The lattice parameter c of Sb2Te3 (R-3m) as a function of share of Sb replaced by Mg

We searched for the share of Sb replaced by Mg that brought the lattice parameter c of Sb2Te3 (R-3m) to 30.83 Å, to within 0.03 Å, using r2SCAN+D3(BJ) calculations in VASP 6.6.1. Only a fixed set of settings was available for the simulations: 0, 7.14, 12.5 and 25 %.

At 25 %, the starting point, the result was 29.70 Å. The first run had used the setting at one end of the range, and its value came out too low. That left only settings on one side, so the next run used 12.5 %, which gave 30.62 Å.

A linear estimate from the last two runs put the target near 9.6 %, so the run was made at 7.14 %, the closest setting available. It gave 30.84 Å. The value was within the tolerance of the target, which ended the search after three runs.